This entry searches 10 films with (001) faces for an ionisation energy of 7.43 eV, allowing a deviation of 0.10 eV. Each candidate is calculated separately with LDA in CP2K. All structures used here were first relaxed with PBEsol. Earlier calculations provide the band gap for every candidate. These values are given in the following table.

<table>
<tr><th>candidate</th><th>crystal structure</th><th>film</th><th>band gap (eV)</th></tr>
<tr><td>SiGeN2O(001)</td><td>P2_1</td><td>9.6 Å</td><td>2.73</td></tr>
<tr><td>TiGe2O6(001)</td><td>C2</td><td>5.8 Å</td><td>2.28</td></tr>
<tr><td>Al2Ga2SiO8(001)</td><td>C2/m</td><td>7.4 Å</td><td>1.56</td></tr>
<tr><td>SnTe2(001)</td><td>Pa-3</td><td>14.9 Å</td><td>0.22</td></tr>
<tr><td>BiVO4(001)</td><td>I4_1/a</td><td>11.6 Å</td><td>2.08</td></tr>
<tr><td>ZrSO(001)</td><td>P2_13</td><td>8.5 Å</td><td>1.91</td></tr>
<tr><td>NaScSi2O6(001)</td><td>C2/c</td><td>7.7 Å</td><td>1.66</td></tr>
<tr><td>ZrO2(001)</td><td>P2_1/c</td><td>5.2 Å</td><td>3.79</td></tr>
<tr><td>ScInN2(001)</td><td>I4_1/amd</td><td>9.1 Å</td><td>0.17</td></tr>
<tr><td>PbSO3(001)</td><td>Pnma</td><td>13.5 Å</td><td>3.27</td></tr>
</table>

Among films with (001) faces, a larger band gap has generally gone together with a higher ionisation energy in earlier results, and the search makes use of this.

1. The first candidate is NaScSi2O6(001), for which the ionisation energy comes out as 5.84 eV.
2. Since the value is too low, PbSO3(001) is calculated next, its band gap (3.27 eV) being larger. The result is 6.27 eV.
3. This is too low, so a crystal with a larger band gap is taken next: ZrO2(001), whose band gap is 3.79 eV. It gives 7.49 eV.

The search thus ends with this crystal, whose value matches the target of 7.43 eV within the tolerance.